The task is to find, among 10 crystals of space group Cmc2_1, a crystal whose maximum zone-centre phonon frequency without LO shift is 168.10 cm⁻¹, with a tolerance of 10.00 cm⁻¹. Each candidate is calculated in turn using PET-OMat-S in UPET 0.3.1.

For each candidate, the bulk modulus is already known from previous calculations. These values are collected below.

| candidate | bulk modulus (GPa) |
|---|---|
| Ag2SiTe3 | 37.82 |
| PdPt2Te3 | 95.01 |
| TaNbN2 | 332.31 |
| Al3As2P | 71.40 |
| Ag2GeTe3 | 39.00 |
| Cu2GeSe2S | 63.08 |
| ZrTi3Si4 | 142.15 |
| Ag2SnTe3 | 36.12 |
| Sr2ZnAsP | 43.71 |
| MgCd2Se2S | 47.21 |

Earlier results for crystals of space group Cmc2_1 show that those with a higher bulk modulus mostly have a higher maximum zone-centre phonon frequency without LO shift. This guides the choice of the next candidate.

1. Starting with Cu2GeSe2S, we obtain a maximum zone-centre phonon frequency without LO shift of 298.76 cm⁻¹.
2. The result is above the target. We therefore move to a lower bulk modulus and take Ag2SnTe3 (36.12 GPa), which gives 176.17 cm⁻¹.

This crystal is therefore the one we were looking for, and no further candidates need checking.